For BN (zinc blende), the lattice parameter a is to be brought to 3.614 Å, within 0.001 Å, by choice of pressure. Each run is a calculation with r2SCAN in VASP. Admissible settings: 0, 2, 4, 6 and 8 GPa. No intermediate values can be computed.

The search begins at 2 GPa, where the value is 3.607 Å. The value so far is too low. Since pressure usually shortens the lattice parameters, the next run uses 0 GPa. It gives 3.613 Å. This meets the target 3.614 Å within the tolerance. The search ends, having taken two runs.